Goal: find among 12 crystals that contain indium one with a maximum zone-centre phonon frequency without LO shift of 591.5 cm⁻¹ within 30.0 cm⁻¹. Candidates are calculated one after another using SevenNet-l3i5 in SevenNet.

The following table gives the mean nearest-neighbour distance of each candidate. All values come from earlier calculations.

\begin{tabular}{lrr}
\hline
candidate & structure & mean nearest-neighbour distance (Å) \\
\hline
AlInCdO4 & R3m & 2.018 \\
AlInP2 & R3m & 2.426 \\
Li2InPb & Heusler & 3.021 \\
InAu2 & P6\_3/mmc & 2.833 \\
In2SnO5 & Pnma & 2.045 \\
Li7InO4 & Pmmm & 1.921 \\
InSb & wurtzite & 2.874 \\
ScInO3 & R-3 & 2.098 \\
In3SbP2 & I-4m2 & 2.649 \\
Ga2In3Sb3As2 & Cm & 2.650 \\
Al3InO6 & R3 & 1.911 \\
GaInN2 & P3m1 & 2.018 \\
\hline
\end{tabular}

Among crystals that contain indium, a larger mean nearest-neighbour distance mostly goes with a lower maximum zone-centre phonon frequency without LO shift. This is known from earlier results. The search uses it to pick candidates. First: Al3InO6. Result: 693.5 cm⁻¹. That is too high. Next comes a crystal with a larger mean nearest-neighbour distance: In2SnO5, at 2.045 Å. It gives 819.8 cm⁻¹. The result for In2SnO5 moved away from the target, against the rule of thumb. The mean nearest-neighbour distance is not all that counts. The search goes on. Since the value is too high, the next candidate should have a larger mean nearest-neighbour distance. That is In3SbP2, at 2.649 Å, and it yields 317.7 cm⁻¹. Drawing a straight line through the last two results gives a mean nearest-neighbour distance of about 2.320 Å. AlInP2, at 2.426 Å, is the nearest candidate left. Its result is 408.1 cm⁻¹. That is too low. Next comes a crystal with a smaller mean nearest-neighbour distance: ScInO3, at 2.098 Å. It gives 591.1 cm⁻¹. This is the crystal that was looked for. The search ends here.